It was to be found at which biaxial strain in the (0001) plane the density of Zr2NbO6 (P-3m1) comes to 6.29 g/cm³, within 0.01 g/cm³. For this, calculations were run with PBE in GPAW. Only 0, +1, +2 and +3 % are available as settings for these runs.

At +3 %, the first run gave 6.19 g/cm³. The run so far gave a value that is too low, and stretching a crystal usually lowers its density. This points towards +2 %, which was run next and gave 6.24 g/cm³.

A straight line through the last two results gives about +1.0 % for the target. The nearest available setting is +1 %, which gave 6.28 g/cm³. This agrees with the target of 6.29 g/cm³ within the tolerance. In total, three runs were made.